### Finding the strain along [1-100] under uniaxial stress that gives Al4C3 (R-3m) the wanted mean nearest-neighbour distance

So here's the problem: for Al4C3 (R-3m), what strain along [1-100] under uniaxial stress gives a mean nearest-neighbour distance of 1.9517 Å, to within 0.0010 Å? We'll work it out with PBEsol calculations in Quantum ESPRESSO. We can only run the calculation at a fixed set of settings, namely -4.5, -3, -1.5 and 0 %.

At 0 %, the first calculation comes out at 1.9667 Å. The current value is too high. It is known that stretching a crystal usually moves its atoms apart. Following that, the next setting is -1.5 %, with a result of 1.9589 Å. Using a straight line through the two latest runs, we'd expect the target at about -2.9 %. We run the nearest setting, -3 %, and get 1.9520 Å. This result is within the tolerance, which ends the search.

The table below gathers the runs we just walked through, listed in the order they were done.

\begin{tabular}{lr}
\hline
strain (\%) & mean nearest-neighbour distance (Å) \\
\hline
0 & 1.9667 \\
-1.5 & 1.9589 \\
-3 & 1.9520 \\
\hline
\end{tabular}